At what biaxial strain in the (110) plane does the volume per atom of Al2CdS4 (I-4) come to 21.834 Å³, within 0.050 Å³? Calculations with PBEsol in Quantum ESPRESSO answer this. Values exist only at -1, 0, +1 and +2 %, with no intermediate settings.

Run one, at +2 %, gives 22.738 Å³. The result is too high, and because stretching a crystal usually gives it more volume, the correction points toward +1 %. The run there gives 22.426 Å³. By a straight line through the two latest runs, the target lies at about −0.9 %, so −1 % is next, giving 21.828 Å³. The target of 21.834 Å³ is thus met within the tolerance.